# Target mean nearest-neighbour distance for HfTi3C3N (R3m), varying the biaxial strain in the (0001) plane

Target: a mean nearest-neighbour distance of 2.150 Å for HfTi3C3N (R3m), within 0.001 Å, to be reached by adjusting the biaxial strain in the (0001) plane. Runs use PBEsol in VASP. Possible settings: -1.5, -1, -0.5 and 0 % only.

At 0 % the result is 2.161 Å. Stretching a crystal usually moves its atoms apart. With the current value too high, that points to −0.5 %, which gives 2.155 Å. A straight line through the last two runs reaches the target at about −0.92 %. The nearest available setting is −1 %, which gives 2.150 Å. The search ends with this run, as the result lies within the tolerance.

Full run list, in order:

| strain (%) | mean nearest-neighbour distance (Å) |
|---|---|
| 0 | 2.161 |
| −0.5 | 2.155 |
| −1 | 2.150 |